Finding the biaxial strain in the (001) plane that gives Cu4SiSnO8 (P2/m) a chosen in-plane stress

The question here is which biaxial strain in the (001) plane sets the in-plane stress of Cu4SiSnO8 (P2/m) to 3.38 GPa, within 0.60 GPa, and we answer it with PBE calculations in VASP. The available settings are -3, -1.5, +1.5 and +3 %, and no others.

We start at -1.5 % and obtain -3.67 GPa. So far the result is too low, and more stretching needs more tensile stress. The search therefore continues with +1.5 % and obtains 3.11 GPa. The value falls within the tolerance, and the search concludes here.